### Finding the pressure that gives ZrHfGe2O8 (I-4) a target lattice parameter c

For ZrHfGe2O8 (I-4), we search for the pressure that gives a lattice parameter c of 10.6466 Å within 0.0100 Å, using PBE in CP2K 2026.2. A run is possible at 0, 2.5, 5 and 10 GPa, and at no setting in between or beyond.

The first run, at 10 GPa, gives 10.4377 Å. Because the value is too low and pressure usually shortens the lattice parameters, the search chooses 2.5 GPa next. That run returns 10.5890 Å.

A straight line through the two latest runs hits the target at roughly −0.4 GPa. At 0 GPa, the nearest available setting, the result is 10.6487 Å. The result is close enough to the target, and no further run is needed.